The task is to pick out, among 14 crystals of space group R-3m that contain oxygen, one with a lattice thermal conductivity at 300 K of 5.13 W/(m K), within 0.90 W/(m K). Each candidate is calculated in turn with PET-OMAD-S in UPET 0.3.1.

Each candidate's transverse speed of sound has been calculated before, and those values are collected below.

```
candidate   transverse speed of sound (km/s)
CaMgO2                                 4.897
NaTlO2                                 2.213
LiAlO2                                 5.332
Zn2GaIn3O8                             3.095
Mg2GaIn3O8                             3.158
Mg3ZnSn2O8                             3.880
LiCoO2                                 4.166
GaIn3Cd2O8                             2.388
Mg3ZnSi2O8                             4.878
NaCoO2                                 4.082
MgZnO2                                 4.056
Mg3ZnGe2O8                             4.384
GaCuO2                                 2.971
RbTlO2                                 1.902
```

Among crystals of space group R-3m that contain oxygen, the transverse speed of sound and the lattice thermal conductivity at 300 K tend to rise together in earlier results, so a higher transverse speed of sound points to a higher lattice thermal conductivity at 300 K. This helps decide where to look. For MgZnO2, the first crystal tried, the result is 9.95 W/(m K). Since the value is above the target, the search moves to a crystal with a lower transverse speed of sound, namely Mg2GaIn3O8 (3.158 km/s), which gives 15.45 W/(m K). Against expectation, Mg2GaIn3O8 takes the value away from the target. The transverse speed of sound alone cannot decide the matter, and the search goes on. Being too high, the result points towards a lower transverse speed of sound, so RbTlO2 is tried next. Its transverse speed of sound is 1.902 km/s, and it yields 3.69 W/(m K). Drawing a straight line through the two latest results suggests a transverse speed of sound of roughly 2.056 km/s. The nearest remaining candidate is NaTlO2, at 2.213 km/s, which yields 4.65 W/(m K). The result sits close enough to the target to settle the matter, and the search ends with this crystal after four runs.